# Matching a target minimum direct gap across crystals of space group C2/m

Which of 9 crystals of space group C2/m reaches a minimum direct gap of 0.8 eV, within 0.1 eV? We answer this with HSE06+D3(BJ) in the unnamed code, calculating one candidate at a time. The calculations start from structures already relaxed with r2SCAN+D3(BJ).

Each candidate comes with a known mean atomic mass, listed below.

\begin{tabular}{lr}
\hline
candidate & mean atomic mass (u) \\
\hline
Al2GaTe3 & 84.4 \\
Nb2Sn3S10 & 57.5 \\
Pt2Sn3S10 & 71.1 \\
Sn2O3 & 57.1 \\
TiGeTe6 & 110.8 \\
Ge3As2P & 66.5 \\
In2Bi2Sb2Te9 & 136.0 \\
H4C9N2O & 9.8 \\
H4C9SN2 & 10.8 \\
\hline
\end{tabular}

The search draws on a trend from earlier results: crystals of space group C2/m with a higher mean atomic mass mostly have a smaller minimum direct gap.

The search begins with H4C9N2O, which gives 2.8 eV.

That is too high, so the next candidate has a higher mean atomic mass: Al2GaTe3, at 84.4 u. It gives 2.1 eV.

Too high, so we choose In2Bi2Sb2Te9, whose mean atomic mass is higher at 136.0 u. Its result is 0.6 eV.

To raise the value, the next candidate is TiGeTe6, with a lower mean atomic mass of 110.8 u. It gives 0.8 eV.

With this result inside the tolerance, the search is complete.